# Data for MoS2 (single layer): ionisation energy against biaxial strain in its plane

Sought: the biaxial strain in its plane that gives MoS2 (single layer) an ionisation energy of 6.031 eV, within 0.010 eV. All runs were made with LDA in GPAW 26.7.0. No settings other than 0, +1.5, +3 and +4.5 % were considered in the calculations.

A first run is made at 0 %. It gives 6.169 eV. A value that was too high was obtained in the first run, which used one of the two extreme settings. The remaining candidates all lay on one side, and +1.5 % was taken next. The result was 6.146 eV. Since the target was approached but not reached, the setting is moved further, to +4.5 %. This gives 5.937 eV. By a linear estimate from the last two runs, the target lies at about +3.2 %. The run is made at the nearest available setting, +3 %, and gives 6.033 eV. The deviation from the target is within the tolerance. The search was therefore closed.